At what pressure does AlCu2Au (Heusler) reach a mean nearest-neighbour distance of 2.62 Å, to within 0.01 Å? Calculations with EAM in LAMMPS 22 Jul 2025 can settle this. The settings available are 0, 2.5, 5 and 7.5 GPa. No other values can be run.

I started at 0 GPa, which gives 2.64 Å. The value so far is too high. Since pressure usually brings the atoms closer together, the next setting to try is 2.5 GPa, and that gives 2.62 Å. That meets the target within the tolerance, and the search ends here.